# The pressure at which Mg2TiO4 (spinel) reaches a set mean nearest-neighbour distance

The target is a mean nearest-neighbour distance of 1.894 Å for Mg2TiO4 (spinel), with a tolerance of 0.001 Å. The setting varied is the pressure. Each run uses PBEsol in VASP. Calculations are available only at 0, 2.5, 5, 7.5 and 10 GPa.

A first calculation at 10 GPa yields 1.880 Å. A result that is too low calls for a change of setting. The change is chosen because pressure usually brings the atoms closer together. 7.5 GPa is taken next. It yields 1.886 Å. The last two runs define a straight line. It meets the target at about 4.2 GPa. The next run is at 5 GPa, the nearest available setting, and gives 1.893 Å. This value is close enough to the target. The search is complete.